## Selection of crystals that contain sulfur by maximum zone-centre phonon frequency without LO shift

Which of 10 crystals that contain sulfur has a maximum zone-centre phonon frequency without LO shift of 248 cm⁻¹, within 10 cm⁻¹? The maximum zone-centre phonon frequency without LO shift is calculated for one candidate at a time with PBE in VASP 6.6.1. The mean atomic mass is available for all candidates before the search. The list follows.

| candidate | structure | mean atomic mass (u) |
|---|---|---|
| Rb2K2Se3S3 | Cm | 58.2 |
| Zn4CdTeS4 | R3m | 63.0 |
| KLaTeS | R3m | 84.4 |
| NaLuS2 | R-3m | 65.5 |
| Au4SeS | Amm2 | 149.8 |
| TiPbSO2 | P4mm | 63.8 |
| InPS4 | I-4 | 45.7 |
| Li4GeCS6 | Cm | 25.4 |
| MgCuS2 | P-4m2 | 38.0 |
| NbAlCd2S6 | R3 | 53.7 |

Earlier results for crystals that contain sulfur show that a higher mean atomic mass mostly goes with a lower maximum zone-centre phonon frequency without LO shift. This guides the choice of candidates. Starting with NbAlCd2S6 gives 384 cm⁻¹. Too high. KLaTeS is chosen next for its higher mean atomic mass of 84.4 u. The result is 197 cm⁻¹. A straight line through the last two results puts the target at a mean atomic mass of about 76.0 u. Of the candidates left, NaLuS2 comes nearest, with 65.5 u. It gives 278 cm⁻¹. Search closed without a match after three runs. The results so far and the search rule put the wanted mean atomic mass between 65.5 u and 84.4 u. No untried candidate has a mean atomic mass in that interval. The closest result was that of NaLuS2, at 278 cm⁻¹.